## Finding a crystal with a specified density among crystals that contain tellurium

Among 11 crystals that contain tellurium, we seek one with a density of 5.8 g/cm³ within 0.1 g/cm³. The calculations use revPBE+D3(BJ) as implemented in CP2K, one candidate at a time.

Each candidate is listed with its known mean atomic mass.

```
candidate      structure  mean atomic mass (u)
HgCdTe2            P-4m2                   142
Ba2Ag2TeC          P-6m2                   105
AgTe2Se           I4/mmm                   111
ZnTe            wurtzite                    96
In6TeC3S2             Cm                    76
Bi2Sb6Te10SeS         Pm                   127
CdHgTeSe            P3m1                   130
As2Te3              C2/m                   107
BiSb3Te3Se2S          Cm                   115
BiSb3Te5S             Cm                   124
TeSe                  C2                   103
```

Earlier results for crystals that contain tellurium show that a higher mean atomic mass mostly goes with a higher density. This trend guides the choice of candidates.

As2Te3 is calculated first. The result is 6.6 g/cm³. The value lies above the target, so we move to a lower mean atomic mass. In6TeC3S2 has 76 u and gives 5.8 g/cm³. The search is complete after two runs, as this crystal meets the target within the tolerance.